Among 8 crystals of space group R3m that contain chlorine, I searched for one with a volume per atom of 21.44 Å³, within 0.60 Å³. The calculations used PET-MAD-S 1.6+D3(BJ) in UPET, one candidate per run. Below is the mean atomic mass of each candidate, known before the search.

| candidate | mean atomic mass (u) |
|---|---|
| ZrHfN2Cl2 | 61.4 |
| KLaBr2Cl2 | 68.1 |
| CdHgPCl | 94.9 |
| KLaBrCl3 | 60.7 |
| KLaBr3Cl | 75.5 |
| SrCaNCl | 44.3 |
| Sr2IBrCl2 | 75.5 |
| CuHClF | 29.8 |

Among crystals of space group R3m that contain chlorine, a higher mean atomic mass mostly goes with a larger volume per atom. That is what earlier results show. It guided my choice here.

The first candidate is Sr2IBrCl2. Its volume per atom comes out as 33.70 Å³. The result is above the target. I moved to a crystal with a lower mean atomic mass, SrCaNCl with 44.3 u. It comes out at 20.67 Å³. Too low, so I picked KLaBrCl3, whose mean atomic mass is higher at 60.7 u. Its result is 31.03 Å³. The short answer is that the search found nothing. In total it took three runs. Based on what we computed and on the search rule, the mean atomic mass we need lies between 44.3 u and 60.7 u. I went through the candidates we had not tried yet. None of them has a mean atomic mass in that range. The best we got was 20.67 Å³, for SrCaNCl.